Among 8 crystals of space group Cm, a crystal with a band gap of 1.37 eV, within 0.08 eV, is sought. Calculations with HSE06 in VASP 6.6.1 are carried out for one candidate after another. Prior to these calculations, all structures were relaxed with r2SCAN.

The candidates are listed below together with their known mean atomic mass.

```json
[
  {"candidate": "Ga4In2As3P3", "mean atomic mass (u)": 69},
  {"candidate": "Pb2Sb2Te3S2", "mean atomic mass (u)": 123},
  {"candidate": "MgZn2CdSeS3", "mean atomic mass (u)": 55},
  {"candidate": "AlIn2As2P", "mean atomic mass (u)": 73},
  {"candidate": "Ga2InP3", "mean atomic mass (u)": 58},
  {"candidate": "Al2InBiP2", "mean atomic mass (u)": 73},
  {"candidate": "Cu2HgSnSeS3", "mean atomic mass (u)": 78},
  {"candidate": "ScInN2", "mean atomic mass (u)": 47}
]
```

The choice was guided by earlier results for crystals of space group Cm, in which the band gap is mostly smaller where the mean atomic mass is higher.

1. The calculation for the first candidate, MgZn2CdSeS3, yields 2.87 eV.
2. With the result too high, Cu2HgSnSeS3 is taken next, as its mean atomic mass of 78 u is higher. It gives 0.66 eV.
3. With the result too low, Ga2InP3 is taken next, as its mean atomic mass of 58 u is lower. It gives 2.00 eV.
4. The straight line through the two latest results indicates a mean atomic mass of about 67 u. Among those left, Ga4In2As3P3, at 69 u, is nearest. It yields 1.34 eV.

The target of 1.37 eV is matched within the tolerance by this crystal, and the search was closed after four runs.